What biaxial strain in the (001) plane brings the band gap of ScAlGaN3 (I4mm) to a target value

Here the goal is a band gap of 1.947 eV for ScAlGaN3 (I4mm), within 0.003 eV, and the setting to vary is biaxial strain in the (001) plane. All runs use HSE06 in VASP. The crystal structures had been relaxed with PBEsol before these calculations. Runs were only possible at -3, -2, -1 and 0 %, so the answer is limited to those points.

A first run at -3 % yields 1.875 eV. With the first run at the end of the range already too low, the search could only move one way. Running -1 % gave 1.941 eV. Still short of the target after a step the right way, so the run goes on to 0 %. It gives 1.958 eV. Neither -1 % nor 0 % gets within tolerance, although 1.947 eV lies between their results and no setting sits between them. Best of the two is -1 % with 1.941 eV. Linear interpolation suggests the target corresponds to about -0.6 %.